Exercise: choosing among crystals that contain aluminium by effective hole mass

Task: search 10 crystals that contain aluminium for an effective hole mass of 0.45 mₑ within 0.07 mₑ, running PBEsol in GPAW 26.7.0 for one candidate at a time. Before these calculations, the crystal structures were relaxed with PBE.

Below, minimum direct gap for each candidate, taken from earlier calculations.

| candidate | structure | minimum direct gap (eV) |
|---|---|---|
| Al5GaAs6 | P3m1 | 1.13 |
| Al4SbAs2P | Amm2 | 0.62 |
| ScAl2GaN4 | P4mm | 0.71 |
| AlGa2As3 | R3 | 0.48 |
| LaAl2BiO6 | P-3m1 | 2.40 |
| LaAl2BiO6 | R32 | 2.67 |
| Al5GaSb6 | P3m1 | 0.55 |
| Al5Sb2As2P | Imm2 | 0.55 |
| Al2GaInO6 | R3 | 2.85 |
| GaAlAs2 | P-4m2 | 0.82 |

Earlier results for crystals that contain aluminium show that a larger minimum direct gap mostly goes with a larger effective hole mass. This guides the choice.

First, LaAl2BiO6 (P-3m1). Its effective hole mass comes out as 1.96 mₑ. The result is above the target, so we move to a smaller minimum direct gap and take AlGa2As3, at 0.48 eV. Result: 0.11 mₑ. The last two results, on a straight line, meet the target at a minimum direct gap of about 0.83 eV. Nearest among those left: GaAlAs2, 0.82 eV, giving 0.13 mₑ. This is too low, so a crystal with a larger minimum direct gap comes next: Al5GaAs6, with a minimum direct gap of 1.13 eV. It gives 0.20 mₑ. After four runs, the search for 0.45 mₑ stops without a match. The results and the search rule require a minimum direct gap between 1.13 eV and 2.40 eV, and none of the remaining candidates lies in that interval. The nearest value found was 0.20 mₑ, for Al5GaAs6.